The question for Rb2PtS2 (Immm) is at which strain along [100] under uniaxial stress its density reaches 5.337 g/cm³, within 0.004 g/cm³. We answer it with PBE calculations in VASP 6.6.1. The choice is restricted to the settings we can actually run, which are -3.6, -2.4, -1.2 and 0 %.

Starting point: 0 %, which gives 5.247 g/cm³. So far the result is too low. We know that stretching a crystal usually lowers its density, so that points to -1.2 % as the next setting. It gives 5.276 g/cm³. From the last two runs, a linear estimate lands at about -3.7 %. The closest setting we can use is -3.6 %. Result: 5.336 g/cm³. Close enough to the target of 5.337 g/cm³, so we are done after three runs.